Screening crystals that contain cobalt for a target mean nearest-neighbour distance

This section follows a search through 11 crystals that contain cobalt for a mean nearest-neighbour distance of 2.514 Å, with a tolerance of 0.020 Å, where each candidate was calculated in turn with r2SCAN in the unnamed plane-wave code.

Known values of the mean atomic mass for all candidates are collected in the following table.

| candidate | structure | mean atomic mass (u) |
|---|---|---|
| VCoB2 | I-4m2 | 33 |
| MnCoPtGe | F-43m | 95 |
| NbCo3Ru3Mo | Pm | 84 |
| Nb2CoCu | P4/mmm | 77 |
| Co2Ni2SiGe3 | Pm | 60 |
| Al2CoNi | Heusler | 43 |
| Co2NiRuSi8 | Pmmm | 42 |
| Co2Ni2Si7Sn | Fmm2 | 46 |
| Al2CoRu | P4/mmm | 53 |
| In2Co6CN | Fm-3m | 61 |
| Co5RhMo2 | Amm2 | 74 |

Since earlier results for crystals that contain cobalt mostly pair a higher mean atomic mass with a larger mean nearest-neighbour distance, candidates were chosen with this in mind.

The first calculation, for Co2Ni2Si7Sn, gives a mean nearest-neighbour distance of 2.303 Å. The value is too low, which points to a crystal with a higher mean atomic mass, and In2Co6CN, whose mean atomic mass is 61 u, yields 2.073 Å. The result for In2Co6CN moved away from the target, against the rule of thumb, so the mean atomic mass is evidently not all that counts. The search goes on. To raise the value, the search moves to a higher mean atomic mass and takes MnCoPtGe (95 u), which gives 2.613 Å. From a straight line through the last two results, the target should lie at a mean atomic mass of about 89 u. Among the remaining crystals, NbCo3Ru3Mo, at 84 u, is closest and gives 2.561 Å. Drawing a straight line through the last two points gives a mean atomic mass of roughly 74 u for the target, and the nearest remaining candidate, Co5RhMo2 (74 u), yields 2.507 Å. This crystal meets the target within the tolerance and ends the search.